GaIn5P6 (P-4m2): matching a target volume per atom by varying the strain along [001] under uniaxial stress

The question was at which strain along [001] under uniaxial stress the volume per atom of GaIn5P6 (P-4m2) reached 24.752 Å³, within 0.010 Å³. We answered it with PET-OMat-S+D3(BJ) calculations in UPET. The answer had to come from runs at -1, 0, +1 and +2 %. Those were the only settings allowed.

A first run at 0 % came out at 24.613 Å³.

So far the result was too low. It is known that stretching a crystal usually gives it more volume. That pointed to +1 % as the next setting. The run gave 24.681 Å³.

A straight line through the last two runs reached the target at about +2.0 %. The nearest available setting was +2 %. It gave 24.754 Å³.

This was within the tolerance. The search stopped.